At which share of Al replaced by Cd does the lattice parameter a of Al2AsP (Cm) come to 17.7217 Å, within 0.0300 Å? Calculations with GFN1-xTB in tblite answer the question. Runs exist only at the following settings: 0, 5.56, 8.33 and 16.67 %.

The first run, at 5.56 %, gives 17.2316 Å. Too low, but one run leaves the direction unknown. We therefore run at 16.67 %, which yields 17.7351 Å. This value falls within the tolerance of the target, so the search ends here after two runs. By interpolation, the value would be exactly 17.7217 Å at about 16.37 %.